# Tuning the density of AlN (zinc blende) through the biaxial strain in the (111) plane

The density of AlN (zinc blende) should come to 3.22 g/cm³, within 0.01 g/cm³. I searched for the biaxial strain in the (111) plane that does this, using PET-MAD-S 1.6 in UPET 0.3.1. The calculations can only be done at 0, +0.75, +1.5 and +2.25 %, so those are the values to pick from.

I started at 0 %. That gave 3.26 g/cm³. The value is too high. From physics, stretching a crystal usually lowers its density. So the next run uses +1.5 %. The result is 3.18 g/cm³. Drawing a straight line through the last two points gives about +0.75 %. The closest I could run was +0.75 %, which gave 3.22 g/cm³. This lies within the tolerance of the target. The search took three runs.